Which of the crystals of space group I4/mmm has the required maximum zone-centre phonon frequency without LO shift

Which of 10 crystals of space group I4/mmm has a maximum zone-centre phonon frequency without LO shift of 1528.64 cm⁻¹, within 20.00 cm⁻¹? We calculated the maximum zone-centre phonon frequency without LO shift for one candidate at a time with PBEsol in the unnamed code. The mean nearest-neighbour distance of each candidate is already known from earlier calculations:

```
candidate   mean nearest-neighbour distance (Å)
Sc2Ga2As3N                                2.341
K2Na3F5                                   2.324
Ti2AlCu                                   2.730
Ga2BC2                                    1.691
TiCo2Si2                                  2.316
Cd5Te4Se                                  2.899
ReGe2                                     2.675
AlAu2                                     2.724
InCo4Sn2Sb                                2.517
TiMo2                                     2.678
```

Earlier results for crystals of space group I4/mmm suggest that the maximum zone-centre phonon frequency without LO shift is mostly lower where the mean nearest-neighbour distance is larger, and the search uses this as a guide. For ReGe2, the first candidate, the maximum zone-centre phonon frequency without LO shift is 257.65 cm⁻¹. Too low. A smaller mean nearest-neighbour distance should help, so Ga2BC2 (1.691 Å) comes next, giving 1528.06 cm⁻¹. So Ga2BC2 is the answer, at 1528.06 cm⁻¹, found in two runs.